**Volume per atom screening across crystals that contain caesium**

Target: volume per atom equal to 32.747 Å³ within 1.000 Å³, among 13 crystals that contain caesium. Method LAK, code VASP 6.6.1, one candidate per run. The mean atomic mass of each candidate is already known:

| candidate | structure | mean atomic mass (u) |
|---|---|---|
| Cs2Ga2SO3 | R-3m | 60.67 |
| Cs12Bi3Sb | Pm-3m | 146.48 |
| CsPt2Te3 | R-3m | 150.98 |
| Cs2SiF6 | Fm-3m | 45.32 |
| CsSnP | P6_3mc | 94.20 |
| CsBrO3 | R3m | 52.16 |
| CsMgBr3 | P6_3/mmc | 79.39 |
| CsMnBi | P4/nmm | 132.28 |
| Cs2AgSbI6 | Fm-3m | 125.69 |
| Cs2NaYCl6 | Fm-3m | 59.04 |
| CsBaBr3 | Pnma | 101.99 |
| CsRbPb2Br6 | P4/mmm | 111.22 |
| CsZnAs | P-6m2 | 91.07 |

Earlier results for crystals that contain caesium show that those with a higher mean atomic mass mostly have a larger volume per atom. That guides the choice here.

The calculated volume per atom of CsBrO3, the first candidate, is 19.756 Å³.

The result is too low. CsBaBr3, whose mean atomic mass is 101.99 u and so higher, gives 41.667 Å³.

A straight line through the last two results puts the target at a mean atomic mass of about 81.70 u. The closest remaining candidate is CsMgBr3 (79.39 u), which gives 32.871 Å³.

This crystal meets the target within the tolerance. Total: three runs.